At which strain along [0001] under uniaxial stress does the uniaxial stress of Al3AsP2 (P3m1) come to -1.14 GPa? The answer is found by calculations with PBE in GPAW. A deviation of up to 0.20 GPa is accepted. Calculations are restricted to the settings -1.5, -0.75, +0.75 and +1.5 %.

A first calculation is made at +1.5 %. It returns 2.05 GPa.

The value so far is too high. Since more stretching needs more tensile stress, the next setting is taken from the side this points to. That setting is +0.75 %. It gives 1.03 GPa.

Fitting a straight line to the last two runs gives an estimate of -0.85 %. The run is made at -0.75 %, the nearest available setting. The result is -1.04 GPa.

This value lies within the tolerance. The search is complete after three runs.